We search 11 crystals that contain oxygen for one with a band gap of 1.759 eV to within 0.200 eV, computing each candidate in turn with PBE+D2 in ABINIT. The crystal structures were relaxed beforehand with PBE.

Known values of mean atomic mass for the candidates are as follows.

| candidate | structure | mean atomic mass (u) |
|---|---|---|
| SiO2 | P6_222 | 20.0 |
| K6SO5 | P31m | 28.9 |
| SiO2 | C222_1 | 20.0 |
| MgAl2SiO6 | P-6m2 | 20.2 |
| NaHO | Cmcm | 13.3 |
| SnO2 | P6_222 | 50.2 |
| YAl3O6 | R3 | 26.6 |
| MgZrAl2O6 | R32 | 26.5 |
| KO | P-62m | 27.5 |
| SiO2 | P3_221 | 20.0 |
| ScAl3O6 | R3 | 22.2 |

Prior data on crystals that contain oxygen link a higher mean atomic mass with a smaller band gap in most cases. This relation directs the search.

For SiO2 (C222_1), the first candidate, the band gap comes out as 5.510 eV. To lower the result, the search moves to a higher mean atomic mass with K6SO5 (28.9 u), which gives 1.755 eV. This is the crystal sought, and the search ends after two runs.